**Which of the crystals that contain zinc has the wanted band gap?**

In this part we want to find which of 13 crystals that contain zinc has a band gap of 1.542 eV, within 0.080 eV. The band gap is calculated for one candidate at a time with WC in GPAW. The structures we used were relaxed beforehand with a different method, r2SCAN.

To guide the search, the table shows the known mean atomic mass of each candidate.

<table>
<tr><th>candidate</th><th>structure</th><th>mean atomic mass (u)</th></tr>
<tr><td>Zn2SeS</td><td>Cm</td><td>60</td></tr>
<tr><td>CaZn2Sb2</td><td>P-3m1</td><td>83</td></tr>
<tr><td>Zn2HgO3</td><td>P3m1</td><td>63</td></tr>
<tr><td>Mg4ZnCdTe6</td><td>Cm</td><td>87</td></tr>
<tr><td>ZnCdTe2</td><td>P3m1</td><td>108</td></tr>
<tr><td>ZnPbS2</td><td>P4/mmm</td><td>84</td></tr>
<tr><td>Mg3Zn3Se4S2</td><td>P-4m2</td><td>54</td></tr>
<tr><td>Zn2SeS</td><td>R3m</td><td>60</td></tr>
<tr><td>ZnCu2GeSe4</td><td>I-42m</td><td>73</td></tr>
<tr><td>ZnCu2GeTe4</td><td>I-42m</td><td>97</td></tr>
<tr><td>Mg3Zn3Cd2O8</td><td>Cm</td><td>39</td></tr>
<tr><td>MgZnO2</td><td>Cm</td><td>30</td></tr>
<tr><td>ZnGeO3</td><td>R-3</td><td>37</td></tr>
</table>

Previous results for crystals that contain zinc suggest that the mean atomic mass and the band gap tend to move in opposite directions: a higher mean atomic mass mostly means a smaller band gap. We let this guide our choice. The first candidate is ZnGeO3, and its band gap comes out as 2.439 eV. This is higher than we want, so we went to Zn2SeS (Cm), whose mean atomic mass of 60 u is higher. We get 1.508 eV. So this is the crystal we were looking for.